# Finding a crystal with a target minimum direct gap among crystals that contain copper

The task is to find a minimum direct gap of 0.32 eV, within 0.06 eV, among 11 crystals that contain copper. Candidates are calculated one at a time using AM05 in VASP 6.6.1. We start from the mean atomic mass of each candidate, already available and shown below.

| candidate | structure | mean atomic mass (u) |
|---|---|---|
| Na2LiCuSe2 | P-6m2 | 45.7 |
| Zn2AlCuS4 | I-42m | 43.7 |
| Zn2InCuS4 | I-42m | 54.7 |
| AlCuS2 | I-42d | 38.7 |
| AlCuO2 | P6_3/mmc | 30.6 |
| CuAgCl2 | R3m | 60.6 |
| Na2LiCuS2 | P-6m2 | 30.1 |
| Ga2CuPS2 | I-4m2 | 49.7 |
| ZnCu2SiTe4 | I-42m | 91.4 |
| Na2LiCuTe2 | P-6m2 | 61.9 |
| Mg2AlCuSe4 | I-42m | 56.9 |

Among crystals that contain copper, a higher mean atomic mass has mostly gone with a smaller minimum direct gap in earlier results, and the search uses this as a guide.

We begin with Mg2AlCuSe4, which gives 1.43 eV.

Too high. The next choice is Na2LiCuTe2, whose mean atomic mass of 61.9 u is higher, and its result is 0.72 eV.

The result exceeds the target. We move to a higher mean atomic mass and take ZnCu2SiTe4 (91.4 u), which yields 0.29 eV.

The result is close enough to 0.32 eV, and this crystal completes the search.